### A worked example: the volume per atom of GaInSbP (Pm) as a function of the biaxial strain in the (001) plane

Here we want to know what biaxial strain in the (001) plane brings the volume per atom of GaInSbP (Pm) to 27.592 Å³, within a tolerance of 0.060 Å³. Each step is a calculation with PBE using VASP 6.6.1. Keep in mind that runs can only be done at the following settings: -1.5, -0.75, 0, +0.75 and +1.5 %.

To begin, a run at 0 % yields 28.155 Å³. So far the value is too high. Since stretching a crystal usually gives it more volume, the next setting should lie on the side this points to, so we try -0.75 %. It gives 27.880 Å³.

Using a straight line through the two latest results, the estimate is about -1.54 %. The closest setting we can use is -1.5 %, and it yields 27.608 Å³. Here the result matches the target of 27.592 Å³ within the tolerance, and the search ends.